# Which of the crystals of space group R-3m reaches the wanted electronic permittivity?

Which of 14 crystals of space group R-3m has an electronic permittivity of 3.623, within 0.100? We calculate the electronic permittivity one candidate at a time with PBE in VASP. For each candidate, we already know the minimum direct gap from previous calculations. The table collects these values.

<table>
<tr><th>candidate</th><th>minimum direct gap (eV)</th></tr>
<tr><td>KNaCl2</td><td>4.96</td></tr>
<tr><td>CsKBr2</td><td>4.22</td></tr>
<tr><td>LiAgF2</td><td>3.04</td></tr>
<tr><td>Si5GeN8</td><td>2.39</td></tr>
<tr><td>BaSrO2</td><td>2.59</td></tr>
<tr><td>KYO2</td><td>4.12</td></tr>
<tr><td>SrMgCl4</td><td>4.31</td></tr>
<tr><td>LaAgO2</td><td>3.16</td></tr>
<tr><td>GaAlN2</td><td>2.61</td></tr>
<tr><td>NaAsF4</td><td>3.89</td></tr>
<tr><td>NaScF4</td><td>6.12</td></tr>
<tr><td>NaYO2</td><td>4.27</td></tr>
<tr><td>CaMgS2</td><td>3.52</td></tr>
<tr><td>Na2BrCl</td><td>4.17</td></tr>
</table>

Among crystals of space group R-3m, a larger minimum direct gap mostly goes with a lower electronic permittivity, according to earlier results. This guides which candidate we try.

We begin with LiAgF2 and obtain an electronic permittivity of 3.816. We need a lower result, so we take LaAgO2, with a larger minimum direct gap of 3.16 eV. The calculation gives 4.724. The result for LaAgO2 moves away from the target, against the rule of thumb, so the minimum direct gap does not decide everything. Since the value is too high, we try KYO2, which has a larger minimum direct gap (4.12 eV). It gives 3.557. This crystal matches the target of 3.623, and the search ends.